Calculations with PET-OMat-S in UPET were performed for one candidate at a time, to identify which of 8 crystals of space group R-3m has a maximum zone-centre phonon frequency without LO shift of 1096.7 cm⁻¹ within 20.0 cm⁻¹.

The candidates and their known values of mean atomic mass are given in the table below.

| candidate | mean atomic mass (u) |
|---|---|
| Co3PtSnS2 | 79 |
| Al2Cu5Rh | 59 |
| MgGeN2 | 31 |
| HfVSi2 | 71 |
| HfPbH6 | 49 |
| Cu6Pt | 82 |
| Co2Ni4Pd | 66 |
| Nb4W3 | 132 |

For crystals of space group R-3m, earlier results indicate that the maximum zone-centre phonon frequency without LO shift tends to be lower when the mean atomic mass is higher. This was used to select the next candidate. First, Co2Ni4Pd was calculated. The result is 290.2 cm⁻¹. Since the value falls short of the target, HfPbH6 was taken next because of its lower mean atomic mass of 49 u. The result is 1091.1 cm⁻¹. This crystal meets the criterion, and the search stops here.